At what share of N replaced by C does the volume per atom of Hf2Ti2NbN5 (Imm2) come to 10.80 Å³, within 0.03 Å³? Calculations with SevenNet-0 in SevenNet 0.13.0 answer this. The available settings are limited to 0, 40, 60, 80 and 100 %.

The first run, at 100 %, gives 11.44 Å³. The first run already used a setting at one end of the range, and its result came out too high. That leaves only the settings on one side, so the next run uses 80 %, which gives 11.30 Å³.

A linear estimate from the last two runs points to about 9 %. The nearest setting we can use is 0 %, and it gives 10.82 Å³. This is close enough to the target, and no further runs are needed.

For reference, here are all of these runs again, in the order they were carried out.

| share replaced (%) | volume per atom (Å³) |
|---|---|
| 100 | 11.44 |
| 80 | 11.30 |
| 0 | 10.82 |